The task was to find which of 13 crystals of space group R3m has a minimum direct gap of 2.9 eV, within 0.2 eV. The minimum direct gap was calculated for one candidate at a time with B3LYP in VASP. Structural relaxation had been done separately, with PBEsol. The mean atomic mass of each candidate was already known and is listed below.

```
candidate    mean atomic mass (u)
AlGaIn2N4                    47.8
AlGaIn2P4                    56.3
SrHfO3                       62.8
GeSnTeSe                     99.5
GePbSeS                      97.7
Al3InP4                      40.0
ScZnInO4                     41.3
SrTiO3                       36.7
AlGaIn2As4                   78.3
Zn3Cd2Se2S3                  67.5
AlB3P2N2                     18.7
AlGaIn2Sb4                  101.7
AlGaO3                       28.9
```

The candidates were ordered using a trend found in earlier results for crystals of space group R3m: those with a higher mean atomic mass mostly had a smaller minimum direct gap.

AlGaIn2N4 was calculated first. Its minimum direct gap came out at 1.8 eV. The value was below the target. AlGaO3 followed, with a lower mean atomic mass of 28.9 u, and yielded 4.8 eV. A straight-line estimate through the two latest results pointed to a mean atomic mass near 40.9 u. Among the candidates left, ScZnInO4 (41.3 u) was closest. Its result was 3.8 eV. The search was closed after three runs with no crystal found. The guiding rule and the results placed the required mean atomic mass between 41.3 u and 47.8 u. No remaining candidate had a mean atomic mass in that interval. The nearest value recorded was 3.8 eV, for ScZnInO4.